# How a crystal with a target maximum zone-centre phonon frequency without LO shift is picked out from crystals that contain lead

Among 12 crystals that contain lead, the one with a maximum zone-centre phonon frequency without LO shift of 128.04 cm⁻¹ is to be found, to within 20.00 cm⁻¹. The candidates are calculated one at a time in MACE with MACE-MPA-0. Earlier calculations have provided the volume per atom of all candidates. They are collected in the following table.

| candidate | structure | volume per atom (Å³) |
|---|---|---|
| TlCuPb2O5 | P4/mmm | 14.50 |
| CoNiPbS4 | Cm | 19.73 |
| BaNi2SiPb | I4mm | 22.48 |
| TiSnPb2O6 | Fm-3m | 13.27 |
| SnPb3O6 | R-3 | 15.07 |
| AlGaPbTe4 | I222 | 33.02 |
| CoPbSO | Cmcm | 18.04 |
| HfTiPb2O6 | Imm2 | 13.77 |
| Sc2ZrPbO6 | R32 | 13.15 |
| SrAl2PbO6 | Imm2 | 11.12 |
| SrNbCrPbO6 | F-43m | 13.08 |
| CdPb3Te4 | R-3m | 33.59 |

Among crystals that contain lead, a larger volume per atom has mostly been found together with a lower maximum zone-centre phonon frequency without LO shift in earlier results. The search is guided by this rule.

1. The first candidate is Sc2ZrPbO6, for which a maximum zone-centre phonon frequency without LO shift of 677.88 cm⁻¹ is obtained.
2. The result lies above the target. For this reason AlGaPbTe4 is taken next, as its volume per atom is larger (33.02 Å³). A value of 281.68 cm⁻¹ is obtained.
3. The value is too high. The next candidate is therefore CdPb3Te4, whose volume per atom of 33.59 Å³ is larger, and 128.72 cm⁻¹ is found for it.

The target, 128.04 cm⁻¹, is met within the tolerance, so the search ends with this crystal after three runs.